We look for the strain along [0001] under uniaxial stress at which Zn4Hg4SeS7 (P3m1) has a band gap of 0.618 eV. A deviation of up to 0.008 eV is accepted. Each run is an r2SCAN+D4 calculation with VASP. The geometries come from an earlier relaxation with PBE. Runs are only possible at -4.5, -3, -1.5 and 0 %.

Run 1 is at 0 % and gives 0.464 eV. Run one sat at the edge of the available settings. The value it gave was too low. So the search can only move one way from here. Next up is -3 %, which gives 0.581 eV. A linear estimate from the last two points puts the target near -3.9 %. We run -4.5 %, the closest setting. It gives 0.623 eV. The result falls within the tolerance. The search is done, with three runs in total.